Matching a wanted minimum direct gap within a set of crystals with the cubic perovskite structure

We search 13 crystals with the cubic perovskite structure for a minimum direct gap of 3.697 eV, within 0.300 eV, running WC in FLEUR for one candidate at a time. The crystal structures had been relaxed with r2SCAN before these calculations. Here are the candidates with their known mean atomic masses:

| candidate | mean atomic mass (u) |
|---|---|
| CsCaF3 | 46 |
| CsSnCl3 | 72 |
| CsGeI3 | 117 |
| KGeI3 | 98 |
| RbCaF3 | 37 |
| MgAgF3 | 38 |
| CsPbI3 | 144 |
| TlPbI3 | 158 |
| KCaF3 | 27 |
| CsCaBr3 | 83 |
| KMgF3 | 24 |
| NaCaF3 | 24 |
| SrGeO3 | 42 |

Among crystals with the cubic perovskite structure, a higher mean atomic mass has mostly gone with a smaller minimum direct gap in earlier results, and this guides which candidate we try. Candidate one: KMgF3. Result: 7.589 eV. The last value is too high. A higher mean atomic mass points to CsCaBr3, at 83 u, which gives 4.580 eV. A straight line through the last two results puts the target at a mean atomic mass of about 100 u. Of the remaining candidates, KGeI3 comes closest, with 98 u, and gives 0.375 eV. The search comes up empty this time. Every result so far, together with the rule we followed, points to a mean atomic mass between 83 u and 98 u for the wanted crystal. Yet no untried candidate has a value in that window. CsCaBr3 came closest, with 4.580 eV.